I am looking for a crystal among 10 indium-doped crystals that contain oxygen whose change in volume per atom is 4.01 %, within 0.20 %. Each candidate is calculated in turn with r2SCAN in VASP.

The distance to the site's neighbours of each candidate is known from earlier calculations and is listed below.

| candidate | crystal structure | defect | mean distance to neighbours (Å) |
|---|---|---|---|
| Ag5Pb2O6 | P-31m | In-doped, cell of 26 atoms | 2.19 |
| CdSiSnO5 | C2/c | In-doped, cell of 32 atoms | 2.02 |
| SiGe3O8 | P2 | In-doped, cell of 24 atoms | 2.10 |
| ZnAl2O4 | spinel | In-doped, cell of 28 atoms | 2.12 |
| MgZn2Cd3O6 | P3m1 | In-doped, cell of 36 atoms | 2.11 |
| HfGeSn2O8 | Immm | In-doped, cell of 24 atoms | 2.14 |
| MgZn2O3 | R3 | In-doped, cell of 24 atoms | 2.12 |
| SiGeSn2O8 | Cmmm | In-doped, cell of 48 atoms | 2.13 |
| Ba2TiSnO6 | Fm-3m | In-doped, cell of 40 atoms | 2.16 |
| SrTiO3 | cubic perovskite | In-doped, cell of 40 atoms | 2.77 |

The choice is guided by earlier results for indium-doped crystals that contain oxygen. In these, crystals with a larger distance to the site's neighbours mostly have a smaller change in volume per atom. First candidate: In-doped MgZn2Cd3O6, with a change in volume per atom of 1.75 %. Below target. The next choice is In-doped CdSiSnO5, with a smaller distance to the site's neighbours of 2.02 Å, giving 3.90 %. The search is complete after two runs, since this crystal is the one that was looked for.